**Choosing among crystals that contain oxygen by minimum direct gap**

Using VASP with r2SCAN+rVV10, we calculate the minimum direct gap of 14 crystals that contain oxygen, one at a time, looking for a value of 2.48 eV within 0.10 eV. Each crystal structure was first relaxed with r2SCAN+D3(BJ), and the calculations were then performed on the relaxed structures.

Each candidate is listed below together with its mean atomic mass, which is known in advance.

| candidate | structure | mean atomic mass (u) |
|---|---|---|
| SiGeO4 | I4_1/a | 27.5 |
| ZnCdH4O4 | P2/m | 24.6 |
| Bi2S2O | P4/nmm | 99.6 |
| In2O3 | Cmc2_1 | 55.5 |
| Si3GeO8 | I-42m | 23.7 |
| Hg2SO4 | P2/c | 71.0 |
| H5SeC9ClO | P-1 | 14.3 |
| Hg3SO6 | P3_121 | 73.0 |
| TiP2O6F2 | P-3m1 | 22.2 |
| MgSnO2 | P4mm | 43.8 |
| FeC5O5 | C2/c | 17.8 |
| MgSn5O6 | P4mm | 59.5 |
| MgSn3O4 | I4mm | 55.6 |
| CdSnO2 | P4mm | 65.8 |

For crystals that contain oxygen, previous calculations suggest that as the mean atomic mass rises, the minimum direct gap tends to fall. We choose the next candidate on that basis. We start with Bi2S2O. Its minimum direct gap is calculated to be 1.08 eV. The result is below the target, so we move to a crystal with a lower mean atomic mass. We choose Hg3SO6 (73.0 u), which gives 1.13 eV. To bring the value up, we pick a crystal with a lower mean atomic mass: In2O3, at 55.5 u. This gives 1.35 eV. Since the value is too low, we try SiGeO4, whose mean atomic mass is lower at 27.5 u. The result is 4.42 eV. From a straight line through the two most recent results, we need a mean atomic mass of about 45.2 u. MgSnO2, with 43.8 u, is the closest of the remaining candidates and gives 2.41 eV. This crystal meets the requirement, so no further candidates need to be checked.